Here we search for a shear modulus of 71 GPa, within 4 GPa, among 10 crystals of space group Pmn2_1. Candidates are calculated one at a time with MACE-MPA-0+D3(BJ) in MACE 0.3.16. The table below lists the mean nearest-neighbour distance for each candidate, taken from earlier calculations.

| candidate | mean nearest-neighbour distance (Å) |
|---|---|
| HfSiO4 | 1.860 |
| HfGeO4 | 1.950 |
| VAsO5 | 1.727 |
| GaAlN2 | 1.909 |
| AlHO2 | 1.361 |
| In2TeSe | 2.708 |
| InBN2 | 1.721 |
| GaInSe2 | 2.524 |
| CdBi2O6 | 2.146 |
| GaAlSb2 | 2.650 |

Earlier results tell us something useful here: among crystals of space group Pmn2_1, the shear modulus is mostly lower when the mean nearest-neighbour distance is larger. The choice of candidates follows this trend.

For VAsO5, our first candidate, the calculation gives 28 GPa. Since we are below the target, we move to a smaller mean nearest-neighbour distance and try AlHO2, with a mean nearest-neighbour distance of 1.361 Å. This gives 142 GPa. Fitting a straight line through the last two results, the target lies near a mean nearest-neighbour distance of 1.589 Å. So we try InBN2, with a mean nearest-neighbour distance of 1.721 Å, and obtain 97 GPa. This is where the search stops without a match. Going by the results so far and the rule we used to pick candidates, the crystal we want should have a mean nearest-neighbour distance between 1.721 Å and 1.727 Å. None of the untried candidates falls in that window. The closest we got was InBN2, with 97 GPa.